Calculations with PBE in the unnamed code were made to find at which thickness of a film with (110) faces the band gap of SnS2 (I-42d) would come to 1.49 eV, with a tolerance of 0.01 eV. Only the settings 8.7, 10.9, 13 and 15.2 Å were open to calculation.

The search began at 8.7 Å, where the value came out at 1.55 eV. The first run used the extreme setting at one end of the available range, and its value was already too high. Only settings on one side of it could therefore bring the value down, and the next run used 13 Å, which gave 1.46 eV. Since the results at 8.7 Å and 13 Å lay on either side of the target, 10.9 Å was chosen next, between them. The value there was 1.49 eV. This lay within the tolerance of the target, and the search ended there after three runs.